### The mean nearest-neighbour distance of TaC (rock salt) as a function of pressure

The question considered here is the pressure at which TaC (rock salt) attains a mean nearest-neighbour distance of 2.2013 Å, with a tolerance of 0.0008 Å. Calculations with LDA, carried out in SIESTA 5.4.2, are used to answer it. Calculations are available only at 0, 2, 4, 6 and 8 GPa.

Starting at 0 GPa, the calculation gives 2.2058 Å.

Pressure usually brings the atoms closer together, as is known. As the value so far is too high, the search continues with 2 GPa, which produces 2.2017 Å.

The value is thus close enough to the target of 2.2013 Å, and the search concludes.